# Lattice parameter c among crystals of the NiAs type

Among 9 crystals of the NiAs type, find one with a lattice parameter c of 5.1343 Å to within 0.0700 Å. Each candidate needs its own PW91 calculation in GPAW. The table below gives the known mean atomic mass of each candidate.

| candidate | mean atomic mass (u) |
|---|---|
| GaN | 42 |
| ZrN | 53 |
| ZnSe | 72 |
| NbCu | 78 |
| LuTe | 151 |
| ZrC | 52 |
| GeSn | 96 |
| ScTe | 86 |
| NiTe | 93 |

In crystals of the NiAs type, mean atomic mass and lattice parameter c mostly move together. Those with a higher mean atomic mass tend to have a larger lattice parameter c. We choose with this in mind. Our first choice is ZrC. The calculation gives 5.2652 Å. Too high. The next candidate should have a lower mean atomic mass. We take GaN (42 u), which gives 5.1185 Å. With 5.1185 Å, GaN is on target. We needed two runs.